Finding the biaxial strain in the (001) plane that gives NbP (I4_1md) a chosen mean nearest-neighbour distance

The task is to find the biaxial strain in the (001) plane at which NbP (I4_1md) has a mean nearest-neighbour distance of 2.5162 Å, to within 0.0006 Å. The calculations use PBEsol in VASP. Only the following settings are available for runs: -1, -0.5, 0, +0.5 and +1 %.

The first run, at 0 %, gives 2.5180 Å. The value so far is too high. Since stretching a crystal usually moves its atoms apart, the next setting should be -1 %. The run at -1 % gives 2.5099 Å. The target is enclosed by the runs at -1 % and 0 %, and the setting -0.5 % lies between them. There we find 2.5164 Å. The value falls within the tolerance, so no further runs are needed. In all, the search took three runs. Between the runs, interpolation puts the exact target of 2.5162 Å at about -0.515 %.

The runs discussed so far are summarised below, in the sequence in which they were performed.

| strain (%) | mean nearest-neighbour distance (Å) |
|---|---|
| 0 | 2.5180 |
| -1 | 2.5099 |
| -0.5 | 2.5164 |